This section searches for the share of Ba replaced by Sr that brings the volume per atom of BaSi2 (P4_332) to 24.5 Å³, within 0.1 Å³. All runs use PBE in the unnamed plane-wave code. For this question, the available settings are 0, 25, 50, 75 and 100 %, and we cannot compute any values in between.

The search starts at 75 %, where the result is 24.0 Å³. This is too low, and one run does not show which way to move, so we make a second run at 25 %. It gives 25.1 Å³. A straight line through the last two runs reaches the target at about 52 %. The nearest available setting is 50 %, which gives 24.5 Å³. This meets the target of 24.5 Å³ within the tolerance, and the search finishes after three runs.